Question: which of 9 crystals of three elements has a maximum zone-centre phonon frequency without LO shift of 176.2 cm⁻¹, within 20.0 cm⁻¹? The maximum zone-centre phonon frequency without LO shift is calculated with PET-MAD-S 1.6+D3(BJ) in UPET, one candidate at a time. Known mean atomic mass of the candidates:

| candidate | mean atomic mass (u) |
|---|---|
| Sn4Se5S3 (P3m1) | 80.5 |
| YSc4N5 (I4/m) | 33.9 |
| SrPbF4 (P4/nmm) | 61.8 |
| SrPbCl4 (P4/nmm) | 72.8 |
| TiSiC2 (P6_3mc) | 25.0 |
| Zr3Si3N8 (R-3m) | 33.6 |
| In6BAs7 (R3m) | 87.4 |
| HfPtS4 (C2/m) | 83.6 |
| SrPbBr4 (P4/nmm) | 102.4 |

Earlier results for crystals of three elements show that a higher mean atomic mass mostly goes with a lower maximum zone-centre phonon frequency without LO shift, which guides the choice. First up is SrPbF4, at 449.6 cm⁻¹. The result is too high. Next comes In6BAs7, whose mean atomic mass is higher (87.4 u). It gives 621.9 cm⁻¹. The result for In6BAs7 moved away from the target, against the rule of thumb, so mean atomic mass is not all that counts. The search goes on. To come down, the next choice is SrPbBr4, whose mean atomic mass of 102.4 u is higher. It gives 171.3 cm⁻¹. This is the crystal that was wanted, and the search ends.